We want the pressure that brings the minimum direct gap of Li2Te (antifluorite) to 3.37 eV, with a tolerance of 0.01 eV. To find it, we run calculations with PBE in FLEUR MaX-R8.1 at several settings. Before these calculations, the crystal structures had been relaxed with r2SCAN. Keep in mind that results can be obtained for 0, 0.5, 1 and 1.5 GPa only, so those are the settings we can check.

Run one is at 0 GPa and yields 3.17 eV. We began at one end of the range and got a value below the target. The search can only continue in one direction now. Trying 0.5 GPa gives 3.24 eV. The last two runs define a straight line that meets the target at around 1.43 GPa. At 1.5 GPa, the closest setting, we get 3.37 eV. The result falls within the tolerance, so the search is finished after three runs.